Finding the share of Br replaced by I at which Cs2AgBiBr6 (Fm-3m) reaches a set volume per atom

Sought is the share of Br replaced by I that brings the volume per atom of Cs2AgBiBr6 (Fm-3m) to 39.8 Å³, to within 0.4 Å³, as calculated with PBEsol in VASP. Runs can be done only at 0, 16.7, 66.7, 83.3 and 100 %.

Run one is made at 100 % and gives 42.5 Å³. Result of the first run: too high, at an extreme setting. That leaves the settings on one side only. Next: 66.7 %, which gives 40.0 Å³. That result is close enough to the target of 39.8 Å³, and the search stops after two runs.